### A crystal with the target maximum zone-centre phonon frequency without LO shift among crystals that contain indium

Among 8 crystals that contain indium, I searched for one whose maximum zone-centre phonon frequency without LO shift equals 529 cm⁻¹ to within 20 cm⁻¹, using PBE calculations in SIESTA, one candidate at a time.

From earlier calculations, I have the following values of bulk modulus for the candidates.

| candidate | structure | bulk modulus (GPa) |
|---|---|---|
| Ga3In3SbAs5 | Pm | 50 |
| InCuO2 | P6_3/mmc | 117 |
| AlIn2As3 | I-4m2 | 54 |
| InCuW2O8 | P2 | 124 |
| InAs | zinc blende | 49 |
| InSb | wurtzite | 37 |
| AlInAs2 | R3m | 58 |
| InCdS2Br | C2/m | 37 |

To choose among the candidates, I relied on earlier results for crystals that contain indium: in these, the maximum zone-centre phonon frequency without LO shift is mostly higher where the bulk modulus is higher.

1. Starting with InAs, I obtain 204 cm⁻¹.
2. Because this is too low, I picked InCuW2O8 next, with a higher bulk modulus (124 GPa). The calculation yields 838 cm⁻¹.
3. To bring the result down, I turned to AlInAs2, which has a lower bulk modulus of 58 GPa. Its result is 345 cm⁻¹.
4. The value is below the target. Moving to a higher bulk modulus, I calculated InCuO2, whose bulk modulus is 117 GPa, and found 674 cm⁻¹.

The closest value I obtained was 674 cm⁻¹, for InCuO2. Taken together with the rule used to guide the search, the results so far place the bulk modulus of the wanted crystal between 58 GPa and 117 GPa. Because none of the remaining untried candidates lies in that window, the search ends here without a match.